Among 12 crystals that contain nitrogen, a crystal with a Fermi velocity of 6.3 ×10⁵ m/s (tolerance 0.2 ×10⁵ m/s) is sought. Candidates are calculated one after the other with r2SCAN+D3(BJ)-ATM using the unnamed code.

Values of the volume per atom are available for all candidates from earlier calculations. They are set out in the following table.

| candidate | structure | volume per atom (Å³) |
|---|---|---|
| Ta2CN | P3m1 | 13.395 |
| ZnGeN2 | P-6m2 | 12.651 |
| Ti2CN | R-3m | 9.723 |
| TaNbN2 | P-6m2 | 10.566 |
| HfMoCN | P3m1 | 11.090 |
| ZnSiN2 | P-6m2 | 11.418 |
| HfTiCN | P3m1 | 11.299 |
| ZrTaCN | P3m1 | 11.849 |
| ZnSnN2 | P-6m2 | 14.623 |
| HfN | rock salt | 11.523 |
| TiN | rock salt | 9.411 |
| HfWCN | P3m1 | 11.116 |

Earlier results for crystals that contain nitrogen show that a larger volume per atom mostly goes with a lower Fermi velocity. This is used to guide the choice of candidates. Starting with TiN, the result is 7.4 ×10⁵ m/s. Since the result is too high, a larger volume per atom is required. The candidate Ti2CN (9.723 Å³) gives 6.2 ×10⁵ m/s. The target, 6.3 ×10⁵ m/s, is met by this crystal, which is therefore the one sought.